Runs with PBE in VASP are used to locate the biaxial strain in the (0001) plane at which the mean nearest-neighbour distance of EuAg5 (P6/mmm) equals 2.928 Å, within 0.001 Å. Settings that can be run are limited to -1, -0.5, 0, +0.5 and +1 %.

Run 1, at +0.5 %, gives 2.926 Å.

The value is too low. Stretching a crystal usually moves its atoms apart, so the search moves to +1 %, which gives 2.931 Å. The target 2.928 Å falls between the results of the neighbouring settings +0.5 % and +1 %. Neither is within tolerance. Best available: +0.5 %, 2.926 Å. By linear interpolation the target would be reached near +0.70 %.